Target: a band gap of 3.10 eV for Ta2O5 (C2/c), within 0.01 eV, reached by adjusting the strain along [100] under uniaxial stress. Method: PBEsol, in Quantum ESPRESSO. Within this protocol, a run can be made at each of 0, +0.75, +1.5 and +2.25 %, and at no setting outside this list.

Run 1 is made at 0 %. It gives 3.14 eV. The value obtained at the extreme setting used first is too high. This leaves only the settings on one side to be examined, beginning with +1.5 %, for which the calculation gives 3.04 eV. Assuming a straight-line dependence through the last two runs, the target would be met at about +0.60 %. At +0.75 %, the nearest available setting, the result is 3.09 eV. The deviation from the target is now within the tolerance. The search therefore ends after three runs.